The aim is to find, among 12 crystals that contain silicon, one with an effective hole mass of 1.109 mₑ, within 0.060 mₑ. Candidates are calculated one by one with PBEsol in GPAW. Below is the band gap for each candidate, as found in earlier calculations.

| candidate | structure | band gap (eV) |
|---|---|---|
| MgCdSi2P4 | I-4 | 1.326 |
| Si10Ge5Sn | P1 | 0.359 |
| CdCu2SiTe4 | I-42m | 0.390 |
| Si2SnO6 | C222 | 3.288 |
| TiSi2N4 | R3m | 1.585 |
| Si4PbC5 | I-4 | 1.827 |
| TiSiGeN4 | Pm | 1.879 |
| Si3CO8 | Cmmm | 2.093 |
| Be2SiGeAs3P | P1 | 0.527 |
| Si2SnPbS6 | R3 | 1.075 |
| Si5SnN8 | Pm | 2.965 |
| ZrHf2Si3N8 | P1 | 2.595 |

For crystals that contain silicon, earlier results link a larger band gap to a larger effective hole mass in most cases, which helps pick the next candidate. The search starts with Si2SnO6, which gives 1.963 mₑ. The last result is too high. A smaller band gap points to TiSiGeN4 (1.879 eV), which gives 1.141 mₑ. A match. Search finished after two runs.